# Finding the share of Co replaced by Pt that gives CoNiPd2 (R3m) its wanted lattice parameter c

This search targets a lattice parameter c of 52.468 Å, within 0.070 Å, for CoNiPd2 (R3m). The variable is the share of Co replaced by Pt, and EAM calculations in LAMMPS supply each value. Runs are available at 0, 25, 50, 75 and 100 % and at no other settings.

At 0 %, the first calculation yields 51.397 Å. The initial run, at the extreme setting, undershoots. Since nothing lies further out, the search continues inward with 50 %, which returns 52.085 Å. The linear estimate from the last two runs points to about 78 %. We run the nearest available setting, 75 %, and obtain 52.465 Å. The value now falls within the tolerance, which ends the search after three runs.